Among 13 crystals of three elements, one is sought with a band gap of 1.5 eV, within 0.2 eV. Since each band gap must be calculated with LDA in GPAW, the candidates are taken one by one.

The following table gives the mean nearest-neighbour distance of the candidates, as obtained in earlier calculations.

```
candidate     structure  mean nearest-neighbour distance (Å)
ScRuGe            P-62m                               2.5567
Al2PdGe2          P-3m1                               2.5909
LiTlSe2           I-42d                               2.5211
GaInO3         P6_3/mmc                               1.9867
In4As3P            Pmm2                               2.5642
IrMoSi     half-Heusler                               2.4962
SrZn2P2           P-3m1                               2.5197
YOF                R-3m                               2.2658
In2SeS           Pmn2_1                               2.5559
In2SbAs           P-4m2                               2.6688
Ti2GeO6            C222                               1.7641
TiCo4Mo           F-43m                               2.4213
TiAl2Ru           F-43m                               2.6191
```

For crystals of three elements, earlier results indicate that a larger mean nearest-neighbour distance mostly goes with a smaller band gap, and the choice of candidates is guided by this.

1. The calculation for LiTlSe2, the first candidate, yields 0.9 eV.
2. The result falls short of the target. The next candidate therefore has a smaller mean nearest-neighbour distance: TiCo4Mo (2.4213 Å), which gives 0.0 eV.
3. Against expectation, the result for TiCo4Mo is further from the target than before. Other factors besides the mean nearest-neighbour distance must play a role. We continue. Since the value lies below the target, GaInO3 follows, with its smaller mean nearest-neighbour distance of 1.9867 Å. It yields 1.6 eV.

With this value the target of 1.5 eV is met within the tolerance, and this crystal is taken as the one sought.